This search goes through 11 crystals of space group F-43m to find one whose density is 15.74 g/cm³, within 0.30 g/cm³. Candidates are run one at a time with PET-OMAD-S in UPET 0.3.1.

The table below lists the mean atomic mass of each candidate, which is already known.

```
candidate   mean atomic mass (u)
Hf5SiN8                    73.76
RbNaTiF6                   30.03
Si7SnC8                    25.71
TiTaCuRu                   98.36
BaSrCaMoO6                 45.70
SiGe5N8                    35.95
Si5CN8                     18.89
TiAlAgRu                   70.95
MgIn4CdSe8                 87.70
TaAgPtRu                  146.24
KLaHfNbO6                  54.54
```

For crystals of space group F-43m, earlier results suggest that the density is mostly higher when the mean atomic mass is higher. The choice of candidates follows this trend.

For the first candidate, RbNaTiF6, the calculation gives 3.04 g/cm³.

Too low, so we choose a higher mean atomic mass. The next candidate is TaAgPtRu (146.24 u), which gives 15.68 g/cm³.

This is the crystal the search was looking for.